### Finding the share of Ta replaced by V that gives TaC (rock salt) the wanted density of states near the Fermi level

I need the share of Ta replaced by V at which TaC (rock salt) has a density of states near the Fermi level of 0.55 states/eV per atom, with a tolerance of 0.01 states/eV per atom. To find it I ran rSCAN calculations in VASP 6.6.1 at several settings. Structural relaxation was done separately, with PBE, before the calculations reported here. Only the following settings can be run: 0, 33.3, 66.7 and 100 %.

The first run, at 66.7 %, gives 0.53 states/eV per atom. This is below the target, but one run alone does not show the trend. The second run, at 0 %, gives 0.30 states/eV per atom. Wrong direction. The next run is at 100 %, on the other side, with 0.55 states/eV per atom. The result is within tolerance of the target, so no further runs are needed. Total: three runs.